The question is which of 13 crystals that contain tin has a longitudinal speed of sound of 5.330 km/s. A tolerance of 0.200 km/s is allowed. Each candidate is calculated one at a time with PBE in GPAW. The volumes per atom below are taken from earlier calculations, one per candidate.

| candidate | structure | volume per atom (Å³) |
|---|---|---|
| Tl2SnF6 | P-3m1 | 18.228 |
| Sn2TeSe | R-3m | 30.085 |
| Cd2SnO4 | spinel | 14.331 |
| Si5SnC6 | P31m | 11.371 |
| Mg8Si3Sn | Pm-3m | 22.557 |
| Hg2Sn | antifluorite | 29.623 |
| CaCdSn2O6 | R3 | 13.643 |
| ZnCdSn2O6 | R3 | 12.603 |
| PtSn2 | fluorite | 23.345 |
| GeSnTeS | Cm | 26.998 |
| SnPb2SeS2 | P3m1 | 27.278 |
| Ge3Sn | P-4m2 | 26.881 |
| Si6SnPb | R3m | 24.296 |

Among crystals that contain tin, a larger volume per atom mostly goes with a lower longitudinal speed of sound. Earlier results show this. We use it to pick the next candidate.

The search begins with Sn2TeSe. It gives 3.672 km/s. Too low. The next candidate needs a smaller volume per atom. We take Si6SnPb, at 24.296 Å³. The result is 5.341 km/s. That is the crystal we wanted. The search took two runs.